For SrCaSn2O6 (P4/mmm), the question is which pressure brings the lattice parameter a to 4.038 Å within 0.003 Å. Calculations with MACE-MPA-0 in MACE 0.3.16 were used to find out. In practice, runs were possible at the following settings and no others: 0, 1.5, 3 and 6 GPa.

I started at 0 GPa, which gives 4.089 Å.

It is known that pressure usually shortens the lattice parameters. As the result up to this point was too high, this pointed towards 3 GPa, which gave 4.062 Å.

A linear estimate based on the last two runs gives about 5.7 GPa. The nearest available setting is 6 GPa, and there the result is 4.038 Å.

This lies close enough to the target of 4.038 Å, and the search was therefore stopped after three runs.